The question for NaLi2F3 (Immm) is this: at which pressure does its minimum direct gap come to 8.110 eV, within 0.030 eV? Calculations with PW91 in FLEUR will tell us. The geometries entering these calculations come from a prior relaxation with PBEsol. We should keep in mind that runs are possible only at 0, 1.5, 3, 4.5 and 6 GPa.

We begin at 0 GPa, where the calculation yields 7.654 eV. A value that is too low at an end of the range tells us which way to go, since settings exist on one side only. The next step is 3 GPa, and this run gives 7.966 eV. The straight line through the two most recent runs crosses the target at about 4.4 GPa. Taking the closest available setting, 4.5 GPa, we find 8.106 eV. Since this is within the tolerance of the target, the search ends at this point.

All of the runs described above appear in the table below, which keeps them in the order in which they were made.

\begin{tabular}{lr}
\hline
pressure (GPa) & minimum direct gap (eV) \\
\hline
0 & 7.654 \\
3 & 7.966 \\
4.5 & 8.106 \\
\hline
\end{tabular}